Which biaxial strain in the (0001) plane gives YScGaN3 (P3m1) the electronic permittivity we want?

Using PBEsol in VASP, I look for the biaxial strain in the (0001) plane at which the electronic permittivity of YScGaN3 (P3m1) equals 9.82, within 0.02. You can choose among -3.6, -2.4, -1.2 and 0 %, since these are the settings at which runs can be done.

My first run, at -3.6 %, gives 10.26. Because the first setting was already the last one available in its direction, a value that is too high leaves me with one side to search. I pick -1.2 % and obtain 9.87. I keep going the same way, to 0 %, since the last step was right but too short. It yields 9.82. The result lies within the tolerance, so I am done after three runs.